We want the pressure at which the band gap of H13C14S2N2 (P-1) reaches 0.934 eV, within 0.010 eV. MVS calculations in VASP 6.6.1 answer this. We take the structures as relaxed with r2SCAN+D3(BJ). We can run the calculation only at 0, 1.5, 3 and 4.5 GPa.

We begin with 1.5 GPa. This gives 0.841 eV. The result lies too low. A single run cannot show the trend. We test 0 GPa and get 0.928 eV. This meets the target of 0.934 eV. The search ends.